The aim was to find the pressure for which the band gap of AlN (wurtzite) equals 5.13 eV to within 0.03 eV. To this end, r2SCAN calculations were run with the unnamed plane-wave code. Only the settings -2, -1, 0, 0.9, 2.1, 4.5, 9, 15, 22.5 and 30 GPa can be used for the runs.

The starting point was 0 GPa, for which 4.88 eV was found. With the value below the target and only one run available, a second point was required. At -1 GPa, 4.84 eV was obtained.

A linear estimate from the two most recent runs gives about 6.25 GPa. Since 4.5 GPa is the nearest available setting, it was used. The result was 5.06 eV. Although the change was in the right direction, it was insufficient. A run at 9 GPa, further on, yielded 5.23 eV. The target of 5.13 eV is bracketed by the results for 4.5 GPa and 9 GPa, two neighbouring settings, yet it is not met within the tolerance by either. Of the two, 4.5 GPa comes closest, with 5.06 eV. If a straight line is drawn between the results, the target is reached at about 6.35 GPa.